The task is to find, among 14 crystals of space group Amm2, one whose band gap is 3.23 eV within 0.10 eV. Calculations use PBEsol in ABINIT 10.8.3, one crystal at a time.

The table lists the formation energy of every candidate, taken from earlier calculations.

```
candidate    formation energy (eV/atom)
NbAlPb2O6                         -2.20
Si15C                              0.09
NbInPb2O6                         -1.82
AlGa3AsP3                         -0.42
HfTiAl4O10                        -3.16
Zr2Ru3MoSi3                       -0.79
BaTiO3                            -3.22
ZrNbSi4                           -0.61
ZrSnPb2O6                         -1.98
NbTlPb2O6                         -1.56
RbNbSe3                           -0.81
NbGaPb2O6                         -1.91
Si3PbC4                            0.33
Y3BiS2O4                          -2.62
```

Among crystals of space group Amm2, a higher formation energy has mostly gone with a smaller band gap in earlier results, and the choice follows this.

1. First: Zr2Ru3MoSi3, with a band gap of 0.00 eV.
2. Too low, so next is HfTiAl4O10, with its lower formation energy (-3.16 eV/atom). It comes out at 3.18 eV.

This is the crystal the search was for, and no further candidate is checked.